## Matching a prescribed maximum zone-centre phonon frequency without LO shift within crystals of space group P4/mmm that contain lead

Calculations with MACE-MPA-0 in MACE 0.3.16, carried out for one candidate at a time, are used to find which of 13 crystals of space group P4/mmm that contain lead has a maximum zone-centre phonon frequency without LO shift of 129.9 cm⁻¹ within 30.0 cm⁻¹.

Each candidate's bulk modulus has been determined in earlier calculations. The values are as follows.

| candidate | bulk modulus (GPa) |
|---|---|
| Ba2TaPbO6 | 113.56 |
| Li2PbAsN | 59.11 |
| Hf2SnPbO6 | 170.91 |
| HfTaPb2O6 | 167.73 |
| NaPb | 24.30 |
| ZrAl2PbO6 | 170.93 |
| EuTi2PbO6 | 178.83 |
| CuPbTe2 | 43.51 |
| BaAl2PbO6 | 129.95 |
| TiTaPb2O6 | 158.02 |
| ZrTaPb2O6 | 152.61 |
| NaLaPb2O6 | 119.89 |
| Pb2TeS | 41.05 |

The choice of candidates rests on a trend seen in earlier results for crystals of space group P4/mmm that contain lead, where a higher bulk modulus mostly comes with a higher maximum zone-centre phonon frequency without LO shift.

Calculated first, BaAl2PbO6 has a maximum zone-centre phonon frequency without LO shift of 615.9 cm⁻¹. This is too high, so a crystal with a lower bulk modulus is taken next: Pb2TeS, whose bulk modulus is 41.05 GPa. It gives 87.9 cm⁻¹. A linear estimate from the last two results puts the target near a bulk modulus of 48.12 GPa. The nearest remaining candidate is CuPbTe2, at 43.51 GPa, which yields 119.7 cm⁻¹. This crystal thus meets the target of 129.9 cm⁻¹ within the tolerance and ends the search after three runs.